**Picking a crystal by its mean nearest-neighbour distance among crystals of space group P4/mbm**

We are looking among 12 crystals of space group P4/mbm for one with a mean nearest-neighbour distance of 3.279 Å, give or take 0.050 Å. Each candidate is calculated separately with PBE in the unnamed plane-wave code. The mean atomic mass of each candidate is already known and listed here.

```
candidate,mean atomic mass (u)
Sr2NiTeO6,46
Ca3Hg2,104
Ca3Ag2,67
MgHfO3,50
LiY2Si2,48
Sr2ZrSnO6,48
Ca3In2,70
Sr3Hg2,133
SrHfO3,63
HfPbO3,87
Nb2CrB2,52
Zr2CrB2,51
```

For crystals of space group P4/mbm, earlier results point to a pattern: when the mean atomic mass is higher, the mean nearest-neighbour distance is mostly larger as well. We choose candidates with that in mind. Starting with Nb2CrB2, we get 2.181 Å. That is too low, so the next pick has a higher mean atomic mass: Ca3Hg2, at 104 u. It gives 3.249 Å. That matches the target 3.279 Å within the tolerance, so this is the crystal we wanted.